Sought: the pressure that gives NbPI (P-6m2) a density of 6.30 g/cm³ ± 0.02 g/cm³. Method: rev-vdW-DF2. Program: VASP 6.6.1. Calculations are available only at 0, 0.5, 1, 1.5 and 2 GPa.

The search begins at 0 GPa with a result of 5.52 g/cm³. It is known that pressure raises the density. As the value so far is too low, the search continued with 0.5 GPa. The result was 5.61 g/cm³.

Since the change was in the right sense but too small, 1.5 GPa is tried next, giving 6.29 g/cm³. This satisfies the tolerance for the target value 6.30 g/cm³, and the search ends after three runs.

Runs are tabulated below in the sequence in which they were performed.

| pressure (GPa) | density (g/cm³) |
|---|---|
| 0 | 5.52 |
| 0.5 | 5.61 |
| 1.5 | 6.29 |